**Finding the biaxial strain in the (001) plane that gives In2O3 (Ia-3) the wanted density**

For In2O3 (Ia-3), we search for the biaxial strain in the (001) plane that gives a density of 7.035 g/cm³, within 0.020 g/cm³. Each run uses PBEsol in Quantum ESPRESSO. The workflow accepts only -2.4, -1.2, 0, +1.2 and +2.4 % as settings, so the answer has to come from this list.

The first run, at 0 %, gives 7.078 g/cm³.

The current value is too high. Physics tells us that stretching a crystal usually lowers its density. On that basis we pick +1.2 % next and get 6.995 g/cm³. No setting reaches 7.035 g/cm³ within the tolerance. The target lies between the results for 0 % and +1.2 %, but neither comes close enough. The closest is +1.2 %, with 6.995 g/cm³. A straight line between the two results reaches 7.035 g/cm³ at about +0.6 %.